Which of 12 crystals that contain oxygen has a density of 4.41 g/cm³, within 0.10 g/cm³? The density is calculated with SevenNet-0 in SevenNet for one candidate at a time. The mean atomic mass of each candidate is already known and is listed below.

| candidate | mean atomic mass (u) |
|---|---|
| MgZrO3 (R3c) | 32.71 |
| La3Y3Ta2O14 (Pm) | 57.70 |
| WO3 (P-42_1m) | 57.96 |
| K2O (antifluorite) | 31.40 |
| ScPb2BiO6 (P4/mmm) | 76.43 |
| Sr2ZrIrO6 (P4/mmm) | 55.47 |
| ZrTi2GeO8 (Imm2) | 32.30 |
| Cd3Cu4O7 (Imm2) | 50.24 |
| Nb2O5 (Pmm2) | 37.97 |
| BaSrTi2O6 (I4mm) | 41.67 |
| KGaO2 (P6_3/mmc) | 35.20 |
| Ba4HfO6 (R-3c) | 74.89 |

Within crystals that contain oxygen, earlier results link a higher mean atomic mass to a higher density in most cases. The candidates are chosen accordingly. First, K2O is calculated, giving a density of 2.31 g/cm³. Because the result is too low, Sr2ZrIrO6 is calculated next. Its mean atomic mass of 55.47 u is higher, and it yields 6.66 g/cm³. A straight line through the previous two results reaches the target at a mean atomic mass of about 43.02 u. Calculating BaSrTi2O6, the closest remaining candidate at 41.67 u, gives 5.33 g/cm³. A straight line through the last two results places the target at a mean atomic mass of about 32.12 u. Of the remaining candidates, ZrTi2GeO8 comes closest with 32.30 u, and it gives 4.82 g/cm³. The search ends without a match. According to the results obtained and the rule guiding the search, the wanted crystal should have a mean atomic mass between 31.40 u and 32.30 u, yet no candidate still untried falls in this range. The nearest value, 4.82 g/cm³, belongs to ZrTi2GeO8.